Indium-doped crystals: selection by change in volume per atom

Goal: a change in volume per atom of 5.8 %, within 0.1 %, among 11 indium-doped crystals. Method PBEsol, program unnamed, one crystal per run. Known values of distance to the site's neighbours from previous calculations, per candidate:

```
candidate    crystal structure                      defect  mean distance to neighbours (Å)
Zn2AlCuTe4               I-42m  In-doped, cell of 40 atoms                            2.786
CuAgHgGeTe4                I-4  In-doped, cell of 32 atoms                            2.783
K2GeSnSb2                 P3m1  In-doped, cell of 48 atoms                            2.897
IrSnSe                  P2_1/c  In-doped, cell of 36 atoms                            2.725
Ti5Ga4                P6_3/mcm  In-doped, cell of 36 atoms                            2.885
TiAl5Ru6                  Cmmm  In-doped, cell of 36 atoms                            2.658
HgSe               zinc blende  In-doped, cell of 32 atoms                            2.630
WO3                     P4/ncc  In-doped, cell of 32 atoms                            2.059
SiGe3                   Pmn2_1  In-doped, cell of 32 atoms                            2.567
Sr3Ti2O7                I4/mmm  In-doped, cell of 48 atoms                            2.092
Si5Ge5SnC                   Pm  In-doped, cell of 24 atoms                            2.523
```

The choice of candidates relies on earlier results for indium-doped crystals, in which a larger distance to the site's neighbours has mostly come with a smaller change in volume per atom.

1. In-doped TiAl5Ru6 first. Result 1.3 %.
2. This is too low, so the next candidate has a smaller distance to the site's neighbours: In-doped Sr3Ti2O7, with 2.092 Å. It gives 2.2 %.
3. Below target, so smaller distance to the site's neighbours next: In-doped WO3, distance to the site's neighbours 2.059 Å, gives 5.8 %.

This crystal fits. No further candidates checked.